Selection of a crystal of prescribed Fermi velocity from crystals of space group F-43m that contain nickel

Objective: one of 8 crystals of space group F-43m that contain nickel with a Fermi velocity of 2.2 ×10⁵ m/s, to within 0.2 ×10⁵ m/s. Method: PBEsol in GPAW 26.7.0, one candidate per run. From earlier calculations, the candidates have the following mean nearest-neighbour distances:

| candidate | mean nearest-neighbour distance (Å) |
|---|---|
| CoNiCuSn | 2.55 |
| NiAg2Sn | 2.76 |
| MnInNiAu | 2.71 |
| NiCu2Sn | 2.58 |
| ZnNiAuRh | 2.60 |
| FeCoNi2 | 2.41 |
| Mn2NiSi | 2.43 |
| NiAu2Sn | 2.78 |

For crystals of space group F-43m that contain nickel, a higher Fermi velocity is mostly found together with a larger mean nearest-neighbour distance, according to earlier results. Candidates are chosen accordingly. Initial candidate: NiAu2Sn, with 6.5 ×10⁵ m/s. This is above the target, so the next candidate has a smaller mean nearest-neighbour distance: NiCu2Sn, with a mean nearest-neighbour distance of 2.58 Å. It gives 8.7 ×10⁵ m/s. For NiCu2Sn, the deviation from the target increased against expectation. Mean nearest-neighbour distance alone does not determine the outcome. The next candidate, FeCoNi2, has a smaller mean nearest-neighbour distance of 2.41 Å, chosen because the last result was too high. Its result is 2.3 ×10⁵ m/s. As this result lies within tolerance of the target value, this crystal is the one sought.